The task is to find the biaxial strain in the (001) plane at which Co7Cu (P4/mmm) has a density of 8.947 g/cm³, to within 0.006 g/cm³. Calculations with MEAM, performed in LAMMPS, provide the answer. The setup permits calculations at -1.5, -1, -0.5 and 0 %, and no other values can be chosen.

Starting at 0 %, the value comes out as 8.825 g/cm³. The value obtained so far is too low. Since stretching a crystal usually lowers its density, the next run uses −1 %, which gives 8.906 g/cm³. The last two runs suggest, by a linear estimate, a setting of about −1.51 %. The closest one available is −1.5 %, and it yields 8.943 g/cm³. This agrees with the target of 8.947 g/cm³ within the tolerance, which concludes the search after three runs.

A complete list of the runs, given in the order in which they were performed, appears in the table below.

```
strain (%)  density (g/cm³)
0                     8.825
−1                    8.906
−1.5                  8.943
```